## AlCu5 (P2/m): finding the share of Cu replaced by Ag that gives a chosen lattice parameter c

The task is to find the share of Cu replaced by Ag that gives AlCu5 (P2/m) a lattice parameter c of 6.37 Å, to within 0.03 Å. The lattice parameter c is calculated with PBE in Quantum ESPRESSO 7.5. The available runs are limited to 0, 20, 60, 80 and 100 %.

The first run, at 20 %, gives 6.46 Å. The result lies above the target. A single run cannot reveal the trend, so the next run is at 80 %. The value there is 6.93 Å. A linear estimate from the last two runs puts the target near 9 %. We run at 0 %, the closest available setting, and obtain 6.31 Å. The search therefore finds no suitable setting. The target of 6.37 Å lies between the results of the adjacent settings 0 % and 20 %. Both lie outside the tolerance. The closer one is 0 %, which yields 6.31 Å. Interpolating linearly between the two gives about 8 %.